Finding the pressure at which ZnS (zinc blende) reached a chosen Debye temperature

For ZnS (zinc blende), we looked for the pressure at which the Debye temperature was 341.1 K, give or take 1.0 K. We ran PBEsol in VASP at one setting after another. We restricted ourselves to 0, 2.5, 5, 7.5 and 10 GPa, because no calculations could be carried out at any other setting.

As a starting point we chose 5 GPa. The result was 350.7 K. Too high. One run did not tell us the direction, so we made a second one at 2.5 GPa and got 356.0 K. A straight line through the last two runs reached the target at about 9.5 GPa. The nearest setting available was 10 GPa, which gave 337.6 K. From the last two points, a straight line gave about 8.6 GPa for the target. The nearest available setting was 7.5 GPa. It gave 344.2 K. Neither 7.5 GPa nor 10 GPa gave a result within the tolerance, although the target of 341.1 K fell between them, and no setting lay between these two. The best we could do was 7.5 GPa, at 344.2 K. Drawing a straight line between the two results, we estimated that the target would be reached at about 8.7 GPa.